At what pressure does CdSnO2 (P2_1/m) attain a lattice parameter b of 3.261 Å, to within 0.010 Å? Calculations with PET-MAD-S 1.6+D3(BJ) in UPET are used to answer this. Calculations are available only at the following settings: 0, 3, 6 and 9 GPa.

The search begins at 0 GPa, where the result is 3.520 Å. So far the value is too high. It is known that pressure usually shortens the lattice parameters. The search therefore moves to 6 GPa, and the result is 3.313 Å. Although the change was in the right direction, the target was not reached. Continuing to 9 GPa yields 3.258 Å. The target of 3.261 Å is thereby met within the tolerance, and the search stops here. An interpolation between runs places the exact value of 3.261 Å at approximately 8.84 GPa.